Which biaxial strain in the (0001) plane brings the density of states near the Fermi level of TaNbC2 (P-6) to 0.560 states/eV per atom, give or take 0.004 states/eV per atom? Runs with PBEsol in VASP 6.6.1 settle it. The available runs cover -1.2, 0, +1.2 and +2.4 % and nothing in between.

Starting from 0 %, the calculation gives 0.523 states/eV per atom. The result lies below the target, and one run cannot tell whether to raise or lower the setting. A second run at +2.4 % probes this and gives 0.560 states/eV per atom. This result falls inside the tolerance, and the search stops here.